The task is to pick, from 13 crystals that contain lead, a crystal with a formation energy of -1.833 eV/atom within 0.100 eV/atom. We calculate the formation energy with r2SCAN in VASP, one candidate at a time.

The following table gives the mean nearest-neighbour distance of the candidates, as found in earlier calculations.

```
candidate	mean nearest-neighbour distance (Å)
NbPb2SbO6 (Pmm2)	2.0499
BaTiPbO4 (I4mm)	2.1574
FeCo2Pb (Heusler)	2.6324
HfSnPb2O6 (P4mm)	2.1429
BaSrPb2O6 (Pmma)	2.2553
Ga2Pb (CdI2 type)	2.8260
Pb8Te3SeS4 (Pm)	3.0570
GeSnPb3C3 (Pmm2)	2.3301
Sn2Pb3Se3S2 (Cm)	2.8473
Pb6TeSe3S2 (Cm)	2.9130
MgPb3S4 (Pm-3m)	2.9196
HgSn2Pb2Te5 (P4mm)	3.0988
HfSi2PbO8 (Imm2)	1.8094
```

In earlier results for crystals that contain lead, the mean nearest-neighbour distance and the formation energy mostly rise together, those with a larger mean nearest-neighbour distance having a higher formation energy. We follow this trend in choosing.

A first calculation for HfSi2PbO8 yields a formation energy of -2.483 eV/atom. Being below the target, this points to a larger mean nearest-neighbour distance, so we try NbPb2SbO6 at 2.0499 Å. It yields -1.802 eV/atom. The result agrees with -1.833 eV/atom within the tolerance, so this is the crystal that was sought.